For SbSeI (Pnma), the goal is a lattice parameter a of 8.7216 Å within 0.0007 Å, and rev-vdW-DF2 calculations in VASP are used to find the share of I replaced by Te that achieves it. Only the settings 0, 8.33, 12.5 and 25 % were available for the calculations, and any answer must be drawn from them.

We begin at 12.5 %, which yields 8.7249 Å. The value is too high. Because one run cannot indicate the direction, a second one at 25 % is needed, and it gives 8.7456 Å. Since the last change took the result further from the target, we try 8.33 % on the other side and obtain 8.7239 Å. Continuing in the same direction, a run at 0 % gives 8.7204 Å, since the last step had not gone far enough. Neither 0 % nor 8.33 % meets the target within the tolerance, even though these neighbouring settings give results on either side of 8.7216 Å. The smaller deviation belongs to 0 %, which gives 8.7204 Å, while a straight line between the two results reaches the target near 2.9 %.